Search over strain along [001] under uniaxial stress for a target density of ZrCu (Cm)

At which strain along [001] under uniaxial stress does the density of ZrCu (Cm) come to 7.467 g/cm³, within 0.007 g/cm³? I used MEAM calculations in LAMMPS 22 Jul 2025 to find out. The answer has to come from runs at -4.5, -3, -1.5 and 0 %, as I cannot run at any other setting.

A first calculation at 0 % gives 7.422 g/cm³. So far the value is too low. Since stretching a crystal usually lowers its density, I moved to -3 %, which gives 7.512 g/cm³.

A straight line through the last two runs reaches the target at about -1.5 %. The nearest setting available is -1.5 %, which gives 7.467 g/cm³. The result meets the target of 7.467 g/cm³ within the tolerance, so the search ends after three runs.